At which biaxial strain in the (001) plane does the band gap of WMo3O12 (Pm) come to 1.871 eV, within 0.030 eV? This is determined below with PBE in CP2K. The geometries used here had been obtained beforehand by relaxation with rev-vdW-DF2. The settings considered here are restricted to 0, +1.5, +3 and +4.5 %.

A first calculation at 0 % gives 1.256 eV. The first calculation used the setting at one end of the range and gave a value below the target. The search was accordingly restricted to the remaining side, where +3 % yielded 1.711 eV.

From a straight line through the two most recent results, the target is expected at about +4.1 %. The run is made at +4.5 %, the nearest available setting, and gives 1.879 eV. This lies within the tolerance, and the search was concluded after three runs.